The task is to find the share of O replaced by S at which the volume per atom of BeO (P4_2/mnm) reaches 7.182 Å³, to within 0.400 Å³. Calculations with r2SCAN in VASP 6.6.1 are used to answer it. For this study, calculations are possible at 0, 25, 87.5 and 100 % and at no other setting.

The initial run was made at 87.5 % and gave 13.963 Å³. The result exceeds the target, but one run cannot show the trend. A second run at 100 % gives 15.132 Å³. A straight line through the last two runs suggests 15 %. The nearest setting that can be used is 25 %, giving 9.007 Å³. The last two runs, joined by a straight line, point to about 3 %. The run at 0 %, the nearest available, gives 7.141 Å³. This meets the target of 7.182 Å³ within tolerance. The search is complete after four runs.